Using CHGNet 0.3.0+D3(BJ) in the chgnet package, we look for the strain along [001] under uniaxial stress at which the mean nearest-neighbour distance of In2O3 (Pbcn) comes to 2.143 Å, with a tolerance of 0.001 Å. Only the settings -3.6, -2.4, -1.2 and 0 % are open to us for calculations.

We start at 0 % and obtain 2.152 Å. The current value is too high, and stretching a crystal usually moves its atoms apart. The next setting is therefore −1.2 %. It returns 2.148 Å. A straight line through the last two runs reaches the target at about −2.7 %. The nearest available setting is −2.4 %, which gives 2.143 Å. The search stops here, with three runs in total, because this value matches 2.143 Å closely enough.